Pressure as a control on the volume per atom of PtTeS (P3m1)

We ask at which pressure the volume per atom of PtTeS (P3m1) reaches 20.04 Å³, within 0.02 Å³, and answer this with PBE+D3(BJ) calculations in GPAW. No settings other than 0, 0.5, 1 and 1.5 GPa were considered in the runs.

The search opens with a run at 0.5 GPa, which gives 19.90 Å³.
The current value is too low, and the physics offers a clear guide here: pressure lowers the volume per atom. Following this, the search turns to 0 GPa, where the value is 20.03 Å³.
The value falls within the tolerance, and the search stops here, having used two runs.